Among 12 crystals that contain magnesium, a crystal with a refractive index of 2.69, within 0.04, is sought. Candidates are calculated one after another with PBEsol, using the unnamed plane-wave code. For each candidate, the band gap has already been calculated. The values are as follows.

| candidate | band gap (eV) |
|---|---|
| Mg2Cd2SeS3 (Cm) | 1.769 |
| Mg2InAgS4 (I-42m) | 1.620 |
| MgTiO3 (R-3) | 3.634 |
| MgCdSi2P4 (I-4) | 1.327 |
| MgZnAlCuTe4 (I-4) | 1.325 |
| Mg4BeCdTe6 (Cm) | 2.129 |
| Mg2BeCd2Te5 (R3m) | 1.418 |
| MgHfSe3 (R-3) | 1.141 |
| MgSe (P4_2/mnm) | 2.502 |
| Mg3SiGe2P3N3 (P31m) | 1.417 |
| MgSe (wurtzite) | 2.518 |
| MgGeO3 (R-3) | 3.919 |

The choice of the next candidate is guided by earlier results for crystals that contain magnesium, in which a larger band gap is mostly accompanied by a lower refractive index.

The first calculation concerns MgSe (P4_2/mnm). Its refractive index comes out at 2.13.

This is below the target, so a crystal with a smaller band gap is taken next. The choice is MgZnAlCuTe4, whose band gap is 1.325 eV, and it gives 2.92.

On a linear estimate from the last two results, the target corresponds to a band gap of about 1.668 eV. The nearest remaining candidate is Mg2InAgS4, with 1.620 eV. It gives 2.36.

The straight line defined by the two most recent results reaches the target at a band gap near 1.446 eV. Accordingly, Mg2BeCd2Te5 is calculated next, its band gap of 1.418 eV being the closest among those left. The result is 2.68.

The result matches the target of 2.69 within the tolerance, so this crystal is the one sought, found after four runs.